The pressure at which CdNiO4 (Imma) reaches a target lattice parameter b

At which pressure does the lattice parameter b of CdNiO4 (Imma) come to 6.07 Å, within 0.06 Å? We determine this with PBEsol in VASP 6.6.1. Only the settings 0, 3, 6 and 9 GPa are open to calculation.

We start at 0 GPa and obtain 7.12 Å. So far the result is too high, and pressure usually shortens the lattice parameters. The search therefore continues with 3 GPa and obtains 6.49 Å. A straight line through the last two runs reaches the target at about 5.0 GPa. The nearest available setting is 6 GPa, and it gives 6.08 Å. This lies within the tolerance of the target, so the search ends.